**The biaxial strain in the (0001) plane required for a chosen density in TiMoSe2S2 (P-6m2)**

Target: a density of 5.404 g/cm³ for TiMoSe2S2 (P-6m2), give or take 0.010 g/cm³. The setting to find is the biaxial strain in the (0001) plane. Calculations are done with PBE+D3(BJ) in VASP. The available settings are -3, -2, -1 and 0 %. There are no runs at any other setting.

The first run is at 0 % and gives 5.330 g/cm³. We know that stretching a crystal usually lowers its density. With the current value too low, that points to −1 %, and the run there gives 5.410 g/cm³. Inside the tolerance. The search finishes after two runs.